Question: which isotropic strain gives Si (diamond) a band gap of 0.30 eV, within 0.01 eV? It is answered by runs with LDA in the unnamed code. The setting must be one of -3, -2.5, -2, -1.5, -0.5, 0, +2 and +3 %, as no other runs are possible.

To begin, 0 % is tried, giving 0.45 eV.

Since the value is too high and a single run gives no direction, a second run follows at -2.5 %, with 0.30 eV. With 0.30 eV at -2.5 %, the target of 0.30 eV is met after two runs.